The biaxial strain in the (001) plane at which the minimum direct gap of SnSiO4 (Pmn2_1) attains 1.77 eV, within 0.01 eV, was located by means of PBE calculations in Quantum ESPRESSO. Runs are available at -1, -0.5, 0, +0.5 and +1 % and at no other settings.

We began at 0 %, which yielded 1.75 eV.

With the value too low and only one run available, the direction was uncertain, so a second calculation was carried out at +1 %. It gave 1.64 eV.

The step took the value away from the target. A run on the other side, at -0.5 %, returned 1.81 eV.

Although the target of 1.77 eV is bracketed by the results for -0.5 % and 0 %, two neighbouring settings, neither lies within the tolerance, so the search stops without a match. The closest result is 1.75 eV, obtained with 0 %. Interpolating linearly, the target would be reached at roughly -0.17 %.